At which biaxial strain in the (001) plane does the volume per atom of CoPt2 (I4/mmm) reach 14.498 Å³, within 0.020 Å³? Calculations with MACE-MPA-0 in MACE 0.3.16 answer this. Only -1, 0, +1 and +2 % are possible as settings for the runs.

The search starts at 0 %. The result is 14.292 Å³. The current result is too low, and stretching a crystal usually gives it more volume. The search therefore continues with +1 %, which gives 14.404 Å³. Drawing a straight line through the last two results puts the target near +1.8 %. The next run is at +2 %, the nearest setting available, and gives 14.509 Å³. This is within the tolerance, and the search ends after three runs.